A search was made among 8 crystals with the fcc structure for an elastic constant C11 of 275.26 GPa, within 10.00 GPa, with each candidate calculated in turn using RPBE in GPAW 26.7.0.

The table below gives the volume per atom of every candidate, as known from previous calculations.

| candidate | volume per atom (Å³) |
|---|---|
| Ag | 18.62 |
| Al | 16.81 |
| Ir | 14.62 |
| Cu | 12.51 |
| Ru | 13.99 |
| Ti | 17.82 |
| Ni | 11.12 |
| Pt | 15.88 |

For crystals with the fcc structure, previous results indicated that the volume per atom and the elastic constant C11 mostly moved in opposite directions, those with a larger volume per atom having a lower elastic constant C11. This informed the selection.

Ti was calculated first, and its elastic constant C11 was found to be 128.47 GPa. The value lay below the target, so the search moved to a smaller volume per atom. For Pt, with 15.88 Å³, the calculation gave 280.68 GPa. This result identified the crystal that had been sought, after two runs.